Our question is this: which share of Cd replaced by Hg brings the density of Cd8Te6SeS (Pmm2) to 7.560 g/cm³, to within 0.100 g/cm³? To find out, we run calculations with Stillinger-Weber in LAMMPS 22 Jul 2025. The available settings are 0, 37.5, 50, 75 and 100 %, and runs can only be done at these values.

The first run, at 50 %, gives 6.948 g/cm³. That is too low, and one run alone does not tell us which way to go, so we make a second run at 75 %. It gives 7.531 g/cm³. This falls within the tolerance, so the search is finished.